Target: a band gap of 12.82 eV, within 0.30 eV. Candidates: 11 crystals that contain fluorine. Each is calculated in turn with Hartree–Fock in the unnamed code. Candidates and their known mean atomic mass:

```
candidate         structure  mean atomic mass (u)
HgF2               fluorite                 79.53
KZnF3      cubic perovskite                 32.29
SrF2               fluorite                 41.87
TlF                    Pbcm                111.69
CaZnF4               I4_1/a                 30.24
PbF2               fluorite                 81.73
SrMgF4               Cmc2_1                 31.32
RbZnF3     cubic perovskite                 41.57
BeF2                 P3_121                 15.67
KMgF3      cubic perovskite                 24.08
ZnF2                 rutile                 34.46
```

For crystals that contain fluorine, earlier results indicate that the band gap is mostly smaller where the mean atomic mass is higher. The search uses this to decide which candidate to try.

First candidate: BeF2, with 20.61 eV. This is too high. The next candidate is HgF2, whose mean atomic mass is higher, at 79.53 u. It gives 12.76 eV. This is the one that was looked for, with the target of 12.82 eV met.